## Crystals that contain aluminium screened by minimum direct gap

With rev-vdW-DF2 in CP2K, 13 crystals that contain aluminium are calculated one at a time until a minimum direct gap within 0.1 eV of 1.5 eV is found. The structures used here come from an earlier relaxation carried out with r2SCAN.

Known mean atomic mass of the candidates:

```
candidate           mean atomic mass (u)
AlBN2 (R3m)                         16.5
AlInTl2Se4 (I-42m)                 108.3
AlInO3 (P6_3/mmc)                   38.0
Al4GaSb5 (Imm2)                     78.6
Ti2AlCuO6 (R3)                      28.2
ScAl5N6 (C2/m)                      22.0
GaAlN2 (Cm)                         31.2
AlGaInP3 (Cm)                       50.7
Al5BN6 (P3m1)                       19.1
AlGaSe3 (C2/m)                      66.7
Al2O3 (R-3c)                        20.4
ZnAl2SnN4 (Pm)                      36.8
HfZnAl2N4 (Pm)                      44.2
```

The choice is guided by earlier results for crystals that contain aluminium: in most of them, a higher mean atomic mass is accompanied by a smaller minimum direct gap. AlInO3 is calculated first, giving a minimum direct gap of 2.7 eV. This is too high, so a crystal with a higher mean atomic mass is taken next: AlGaInP3, with 50.7 u. It gives 1.6 eV. That identifies the crystal in question, and the search stops here.